The question here is which of 11 crystals that contain boron has a band gap of 1.23 eV, within 0.20 eV. We calculate the band gap one candidate at a time, with G0W0@r2SCAN in VASP 6.6.1. The geometries going into these calculations come from a prior relaxation with r2SCAN.

The following table gives the mean atomic mass of each candidate, known before the search starts.

```
candidate,structure,mean atomic mass (u)
InCu2BSe4,I-4,71.1
Sc2In2BN5,R3m,40.0
B3Sb2As,P3m1,58.5
B5As4P,R3m,38.5
GaCu2BSe4,I-4,65.4
GaPbBO4,Pnma,50.2
SrGaBO4,Pnma,33.2
CuBC4N4,P-43m,17.8
B5SbAsP3,R3m,34.4
AlB2N3,Imm2,15.1
CuBSe2,I-42d,58.1
```

In earlier results for crystals that contain boron, the band gap was mostly smaller where the mean atomic mass was higher. We use that to pick the next candidate.

To begin, we calculate GaPbBO4 and obtain 4.65 eV. The result is above the target. Next is InCu2BSe4, whose mean atomic mass is higher at 71.1 u, and it comes out at 1.29 eV. That matches 1.23 eV within the tolerance, so this crystal is the one, found after two runs.